**Adjusting the volume per atom of MgAg (CsCl type) by pressure**

For MgAg (CsCl type), the task is to locate the pressure that gives a volume per atom of 16.67 Å³, with a tolerance of 0.10 Å³. The runs are done with PBE+D3(BJ) in VASP. We cannot choose the setting freely, because runs are possible only at 0, 4, 8 and 12 GPa.

We start at 0 GPa and obtain 17.45 Å³. As pressure lowers the volume per atom, and the present value is too high, the search moves towards 4 GPa. With this setting we obtain 16.63 Å³. This is within the tolerance of the target, so the search ends here.